# The electron affinity of films with (001) faces: selection of a crystal with the wanted value

Among 13 films with (001) faces, one with an electron affinity of 3.174 eV within 0.200 eV is searched for. Each candidate is calculated in turn with HSE06 using VASP. Prior to these calculations, the structures had been relaxed with LDA. From previous calculations, the band gap is available for each candidate. These values are given below.

```
candidate      crystal structure                     film  band gap (eV)
PbS(001)                       –  15 Å, Pb at the surface            1.1
AgTcO4(001)               I4_1/a                   11.1 Å            2.2
CdS(001)               rock salt                   16.2 Å            1.2
RbF(001)                       –  11 Å, Rb at the surface            6.4
TiO2(001)               P4_2/mnm                    8.8 Å            4.1
Ba2SnO4(001)                   –  13 Å, Ba at the surface            3.7
Sc2AlN3(001)                Cmcm                    8.7 Å            1.8
MgO(001)                       –    8 Å, O at the surface            5.0
RbKF2(001)                     –   11 Å, K at the surface            6.8
RbAgF2(001)                    –  11 Å, Ag at the surface            3.7
SiO2(001)               P4_12_12                    5.2 Å            5.0
Cd2Pb3S5(001)                  –  15 Å, Cd at the surface            0.2
BaSrSnO4(001)                  –  13 Å, Sr at the surface            4.2
```

For films with (001) faces, earlier calculations indicate that the electron affinity is mostly smaller where the band gap is larger. Candidates are selected with this in mind.

For Sc2AlN3(001), the first candidate, the electron affinity comes out as 2.329 eV. This is too low, so a crystal with a smaller band gap is taken next: PbS(001), with 1.1 eV. It gives 3.272 eV. With 3.272 eV, PbS(001) meets the target of 3.174 eV. In all, two runs were made.